Among 11 crystals that contain magnesium, the one sought has a formation energy of -0.6086 eV/atom, allowing 0.0900 eV/atom. Its formation energy is obtained candidate by candidate with PBE in Quantum ESPRESSO 7.5. Below, the candidates appear with their mean atomic mass, which is known in advance.

```
candidate   structure  mean atomic mass (u)
MgCd2HgSe4       Pmm2                    96
MgZn2O3          Imm2                    34
MgZrB2O6          R-3                    23
MgGeO3            R32                    29
Li2MgSiO4       P-3m1                    16
MgZnAsF         P-6m2                    46
MgZn3SnO6         R3m                    40
MgZn3Cd2O6         Cm                    45
Ba3MgP2O       P4/mmm                    73
MgTa2PbN4       I-4m2                    81
SrMgF4         P4/mmm                    31
```

For crystals that contain magnesium, earlier results show that the formation energy is mostly higher where the mean atomic mass is higher. This rule guides which candidate comes next. For SrMgF4, the first candidate, the calculation gives -3.5942 eV/atom. With the result too low, MgCd2HgSe4 is chosen for its higher mean atomic mass of 96 u. It returns -0.6642 eV/atom. The search ends here, since this crystal meets the target of -0.6086 eV/atom.